At which thickness of a film with (001) faces does BeAu (P2_13) reach a mean nearest-neighbour distance of 2.3212 Å, within 0.0040 Å? We answer this with PET-MAD-S 1.6 calculations in UPET. The available settings are 4.7, 7, 9.3 and 11.6 Å, and runs are limited to these.

A first run at 9.3 Å returns 2.3825 Å. Too high so far. To find the right direction, a second run at 11.6 Å is made, giving 2.4012 Å.

Turning back to the other side, a run at 7 Å returns 2.3614 Å. Not far enough yet. The next run, at 4.7 Å, yields 2.3203 Å. This lies within the tolerance of the target, so the search ends after four runs.